# Screening crystals with the cubic perovskite structure for a target lattice parameter a

Among 11 crystals with the cubic perovskite structure, we look for one whose lattice parameter a is 5.75 Å, give or take 0.07 Å, using PBEsol in GPAW 26.7.0 to calculate one candidate after another. The mean atomic masses of all candidates are known from the start:

| candidate | mean atomic mass (u) |
|---|---|
| LaScO3 | 46 |
| KCoF3 | 31 |
| BaVO3 | 47 |
| CsSnBr3 | 98 |
| CsMgF3 | 43 |
| NaNiF3 | 28 |
| GeSiO3 | 30 |
| RbMnH3 | 29 |
| BaInH3 | 51 |
| RbSnI3 | 117 |
| CaHfO3 | 53 |

Among crystals with the cubic perovskite structure, a higher mean atomic mass has mostly gone with a larger lattice parameter a in earlier results, and the search uses this to pick candidates. First up is BaInH3, which gives 4.24 Å. Since the result is too low, the search turns to CsSnBr3, whose mean atomic mass is higher at 98 u. Its result is 5.78 Å. That matches the target of 5.75 Å within the tolerance, so the search ends with this crystal.